Selecting from crystals of four elements by transverse speed of sound

The target is a transverse speed of sound of 2.76 km/s within 0.08 km/s. Candidates are 17 crystals of four elements, calculated successively with SevenNet-0 in SevenNet 0.13.0.

Previously calculated mean nearest-neighbour distances of the candidates are given below.

```
candidate   structure  mean nearest-neighbour distance (Å)
InCuAgIr         Pmmm                               2.7652
Cd2Fe6CN       P4/mmm                               2.0868
TaNbWP3          Amm2                               2.4945
Sc2TaNbO8          P2                               1.9701
In4SbAsP2       P-42m                               2.6466
MgZnCd2O4       P-4m2                               2.0688
MnFeNi9Pt        P4mm                               2.4849
TaCo3Ru3Mo      P-4m2                               2.6419
BaIn2AuGe        I4mm                               2.9114
NbCo3Rh3W       P-4m2                               2.6274
ThRbCuS3         Cmcm                               2.6047
GaB4AsP4          R3m                               2.0058
MgCd4HgS6          Cm                               2.5418
Zn2SiGeN4          Pc                               1.8618
MgCdSi2As4        I-4                               2.4602
Mg3Zn2CdO6         Cm                               2.0117
SrZrNi2Sb2        R3m                               2.6653
```

Guided by earlier results, in which crystals of four elements with a larger mean nearest-neighbour distance mostly show a lower transverse speed of sound, the search proceeds accordingly. First, TaNbWP3 is calculated: 2.61 km/s. This is too low, so a crystal with a smaller mean nearest-neighbour distance follows: MgCdSi2As4 (2.4602 Å), giving 2.18 km/s. The result of MgCdSi2As4 moved away from the target, against the rule of thumb, so the mean nearest-neighbour distance is not all that counts. The search continues. To raise the result, the next candidate has a smaller mean nearest-neighbour distance: Cd2Fe6CN at 2.0868 Å, yielding 2.72 km/s. This crystal fulfils the requirement, and the search is complete after three runs.